# Zr2SN2 (P-3m1): tuning the bulk modulus through the biaxial strain in the (0001) plane

The question is this. At which biaxial strain in the (0001) plane does the bulk modulus of Zr2SN2 (P-3m1) reach 186 GPa, within 2 GPa? Calculations with PBEsol in Quantum ESPRESSO will answer it. Only the settings -1.5, 0, +1.5 and +3 % can be computed. Values between them are not available.

At +3 %, the starting point, the value is 140 GPa. The value from the first run is too low. That run used the outermost setting, so nothing lies further in that direction. We therefore turn to +1.5 %, and obtain 155 GPa. A linear estimate from the last two results points to about -1.6 %. We take the closest setting, -1.5 %, and obtain 186 GPa. This lies within the tolerance of the target, so the search ends.

The following table summarises the runs. The order is that in which they were carried out.

| strain (%) | bulk modulus (GPa) |
|---|---|
| 3 | 140 |
| 1.5 | 155 |
| -1.5 | 186 |